## Screening of crystals that contain boron for minimum direct gap

Among 12 crystals that contain boron, a crystal is sought whose minimum direct gap equals 0.94 eV, within 0.05 eV. Each candidate is calculated in turn with r2SCAN in GPAW 26.7.0. For each candidate, the volume per atom is known from earlier calculations and is given here.

```
candidate	volume per atom (Å³)
BAsO4 (I-4)	11.4
Al3BP2N2 (P-4m2)	12.9
GaBP2 (R3m)	16.0
InCu2BTe4 (I-4)	25.8
B2SbAs (Pm)	15.8
AlB3As4 (Amm2)	16.1
ScAl2B5As8 (Cm)	17.2
TiBN2Cl (I-4m2)	12.0
AlB3Sb4 (Amm2)	20.8
Al5BAs6 (P3m1)	21.5
Al2InBP4 (P3m1)	19.6
BSi2As (I-42d)	16.3
```

Guided by earlier results for crystals that contain boron, in which a larger volume per atom mostly came with a smaller minimum direct gap, the search picks its candidates accordingly.

1. For the first candidate, AlB3Sb4, the minimum direct gap comes out as 0.22 eV.
2. Since the result falls short of the target, the next candidate is Al2InBP4, with a smaller volume per atom of 19.6 Å³. Its result is 0.38 eV.
3. A linear estimate puts the target at a volume per atom of about 15.4 Å³. Of the remaining crystals, B2SbAs is nearest, at 15.8 Å³, and it yields 0.96 eV.

The result matches the target of 0.94 eV within the tolerance, so this is the crystal that was looked for.